## Mean nearest-neighbour distance of CdTe (wurtzite) as a function of share of Te replaced by Se

The question here is at which share of Te replaced by Se the mean nearest-neighbour distance of CdTe (wurtzite) reaches 2.6640 Å, within 0.0040 Å. We answer it with calculations using PBEsol in SIESTA. Results can be looked up for the settings 0, 25, 62.5, 87.5 and 100 %, but not for any intermediate setting.

At 62.5 %, the first run gives 2.6862 Å. The result is above the target. A single run does not tell us the direction, so a second one follows at 100 %, giving 2.6518 Å. The last two runs, joined by a straight line, point to about 87 %. The nearest available setting is 87.5 %. It gives 2.6624 Å. This meets the target within the tolerance. In total the search took three runs.

The following table gathers the runs discussed above and keeps the order in which they were made.

| share replaced (%) | mean nearest-neighbour distance (Å) |
|---|---|
| 62.5 | 2.6862 |
| 100 | 2.6518 |
| 87.5 | 2.6624 |